This brief searches 10 crystals that contain silicon for a minimum direct gap of 5.443 eV within 0.200 eV. Candidates are calculated one by one with PBE+D3(BJ) in Quantum ESPRESSO 7.5. The table sets out the mean nearest-neighbour distance of every candidate, as known from earlier calculations.

```
candidate  structure  mean nearest-neighbour distance (Å)
GeSiC2         I-42d                                 1.91
SiO2          P6_222                                 1.62
SiO2          rutile                                 1.77
SiSeS           P3m1                                 2.37
SiO2          P3_221                                 1.62
Si3GeO8         Cmmm                                 1.79
SiO2           Fd-3m                                 1.61
ZnSiN2          R-3m                                 1.99
SiPbC2         I-42d                                 1.99
SiSe2           Ibam                                 2.30
```

Earlier results for crystals that contain silicon show that those with a larger mean nearest-neighbour distance mostly have a smaller minimum direct gap, which guides the choice. The search starts with GeSiC2, which gives 1.542 eV. The result falls short, so a smaller mean nearest-neighbour distance is tried: SiO2 (Fd-3m), at 1.61 Å, gives 5.406 eV. This crystal is the one sought, and the search ends.